Target longitudinal speed of sound among crystals of space group Cm

Task: find which of 12 crystals of space group Cm has a longitudinal speed of sound of 6.292 km/s, within 0.100 km/s. The longitudinal speed of sound is calculated for one candidate at a time with PBEsol in VASP. The following volumes per atom come from earlier calculations on the candidates.

<table>
<tr><th>candidate</th><th>volume per atom (Å³)</th></tr>
<tr><td>Na2CdSnSe3S</td><td>29.2</td></tr>
<tr><td>ScGa3N4</td><td>12.1</td></tr>
<tr><td>Al4Sb3As</td><td>27.6</td></tr>
<tr><td>KPH2SeO3</td><td>14.7</td></tr>
<tr><td>ZnGaAgSe3</td><td>23.7</td></tr>
<tr><td>Al4SbAs2P</td><td>23.7</td></tr>
<tr><td>TaNb3As2P2</td><td>16.3</td></tr>
<tr><td>Sc3AlInN5</td><td>10.9</td></tr>
<tr><td>Cd4TeSeS2</td><td>27.8</td></tr>
<tr><td>AlIn2As2P</td><td>25.3</td></tr>
<tr><td>AlGa2SbP2</td><td>22.7</td></tr>
<tr><td>Ba2AlGaSi2H2</td><td>20.1</td></tr>
</table>

Earlier results for crystals of space group Cm indicate that those with a larger volume per atom mostly have a lower longitudinal speed of sound, and the search uses this.

Starting with Sc3AlInN5, the result is 8.716 km/s.

Since the value is too high, the next candidate is Ba2AlGaSi2H2, whose volume per atom is larger (20.1 Å³). Result: 4.956 km/s.

From a straight line through the last two runs, the target lies near a volume per atom of 16.8 Å³. TaNb3As2P2 (16.3 Å³) is nearest among the rest and gives 6.246 km/s.

The crystal therefore meets the target 6.292 km/s, which completes the search.